The aim is to find the strain along [001] under uniaxial stress at which the Debye temperature of BP (zinc blende) reaches 1058.21 K, within 0.50 K. This is determined by calculations with PBEsol in Quantum ESPRESSO. Calculations are available only at the following settings: 0, +0.8, +1.6 and +2.4 %.

At 0 %, the starting point, the calculation returns 1065.01 K.

With the first run placed at the limit of the range and its value above the target, the choice of direction is fixed. The workflow proceeds to +1.6 %, for which the result is 1058.15 K.

This is sufficiently close to 1058.21 K, and the search concludes at this point.

By interpolation between the runs, exactly 1058.21 K corresponds to a setting of approximately +1.586 %.